The question here is which of 9 crystals of space group Fm-3m that contain niobium reaches a longitudinal speed of sound of 3.9 km/s, give or take 0.1 km/s. We calculated the longitudinal speed of sound one candidate at a time, using MACE-MPA-0 in MACE 0.3.16. Earlier calculations give us the mean nearest-neighbour distance of each candidate, listed in the following table.

\begin{tabular}{lr}
\hline
candidate & mean nearest-neighbour distance (Å) \\
\hline
Ta3Nb & 2.87 \\
Rb2TaNbO6 & 2.21 \\
SrNb2PbO6 & 2.22 \\
Cs2NbSbO6 & 2.25 \\
K2NbBiO6 & 2.21 \\
Ba2ZrNbO6 & 2.25 \\
Ba2NbAlO6 & 2.16 \\
Ba2LaNbO6 & 2.27 \\
TaNbCo6 & 2.58 \\
\hline
\end{tabular}

For crystals of space group Fm-3m that contain niobium, a larger mean nearest-neighbour distance usually goes along with a lower longitudinal speed of sound, based on earlier results. This helped us choose the next candidate.

We started with Rb2TaNbO6, which gives 7.0 km/s.

Since this is too high, the next candidate should have a larger mean nearest-neighbour distance. We chose Ta3Nb (2.87 Å) and got 3.9 km/s.

This matches 3.9 km/s within the tolerance, so the search is over.